Using SevenNet with SevenNet-l3i5+D3(BJ), we calculate the volume per atom of 11 crystals of three elements, one at a time, looking for a value of 12.017 Å³ within 1.000 Å³. The table below lists the mean atomic mass of each candidate, which is already known.

\begin{tabular}{lrr}
\hline
candidate & structure & mean atomic mass (u) \\
\hline
LiZnN & P2\_1/c & 28.8 \\
Ga2SeS & R3m & 62.6 \\
AlCuO2 & P6\_3/mmc & 30.6 \\
CsInCl4 & P4\_2/nmc & 64.9 \\
CsCdBr3 & P6\_3/mmc & 97.0 \\
Zn4CdS5 & R3m & 53.4 \\
RbNbO3 & P4mm & 45.3 \\
BiSbSe3 & R3m & 113.5 \\
SrHfO3 & I4/mcm & 62.8 \\
H8SeC9 & P2\_1/c & 10.8 \\
Zn2BeF6 & C222 & 28.2 \\
\hline
\end{tabular}

Among crystals of three elements, a higher mean atomic mass has mostly gone with a larger volume per atom in earlier results. This helps us decide which candidate to try. For Zn4CdS5, the first candidate, the calculated volume per atom is 20.558 Å³. Since the value is too high, we try Zn2BeF6, whose mean atomic mass is lower at 28.2 u. The result is 18.717 Å³. This is too high, so the next candidate should have a lower mean atomic mass: H8SeC9, with 10.8 u. It gives 10.341 Å³. After three runs, the search stops without a match. Judging by the results so far and the rule that guided the search, the crystal we want should have a mean atomic mass between 10.8 u and 28.2 u, but none of the untried candidates falls in that range. The closest result was that of H8SeC9, at 10.341 Å³.